# Screening of crystals of four elements for a target minimum direct gap

The task was to find which of 8 crystals of four elements had a minimum direct gap of 3.37 eV, within 0.04 eV. The minimum direct gap was calculated with rVV10 in VASP 6.6.1 for one candidate at a time. Earlier calculations had given the volume per atom for each candidate, as shown in the following table.

```
candidate          volume per atom (Å³)
SnBiSbTe4 (R3m)                   34.98
WMoTe2S2 (P3m1)                   22.49
YPbPI2 (P-6m2)                    42.51
HfSnSeS3 (P3m1)                   24.09
GeBiSbS4 (R3m)                    24.83
Ge4Te2SeS (Pm)                    27.14
AlGaIn2S4 (I-42m)                 23.88
PbH9C3Cl (P2_1/m)                 11.35
```

Since earlier results for crystals of four elements mostly paired a larger volume per atom with a smaller minimum direct gap, this was used to decide which candidate to try.

For the first candidate, YPbPI2, the minimum direct gap was 0.77 eV. The value was too low. The next candidate therefore had a smaller volume per atom: AlGaIn2S4, with 23.88 Å³, which gave 0.24 eV. Contrary to the rule of thumb, the result for AlGaIn2S4 was further from the target. So the volume per atom was not all that counted, and I carried on with the search. To bring the value up, a candidate with a smaller volume per atom was needed. The choice was PbH9C3Cl, at 11.35 Å³, and its result was 3.38 eV. The result was within the tolerance, so this crystal was the one looked for.